The aim was to identify the biaxial strain in the (001) plane at which CoNiPt2Si4 (Pm) has a density of 9.418 g/cm³, within 0.008 g/cm³. To this end, PBE calculations were carried out with VASP. No runs are possible at settings other than 0, +0.5, +1 and +1.5 %.

At +1.5 %, a value of 9.310 g/cm³ was obtained.

The value obtained so far was too low. Since stretching a crystal usually lowers its density, the search moved to +0.5 %, which gave 9.414 g/cm³. The target of 9.418 g/cm³ is thus met within the tolerance, and the search was concluded after two runs.